For InN (zinc blende), the surface energy depends on the thickness of a film with (110) faces. The aim is to find the setting that gives 1.285 J/m² within a tolerance of 0.010 J/m², and r2SCAN calculations in VASP 6.6.1 are used for this. It is assumed that runs are possible at 3.5, 7.1, 10.6 and 14.1 Å and at no other settings.

At 10.6 Å, the calculation yields 1.525 J/m².
This is too high, and from a single run the direction of the next step cannot be known. A second run is therefore made at 3.5 Å, giving 1.287 J/m².
This value is accepted, as it lies within the tolerance of the target.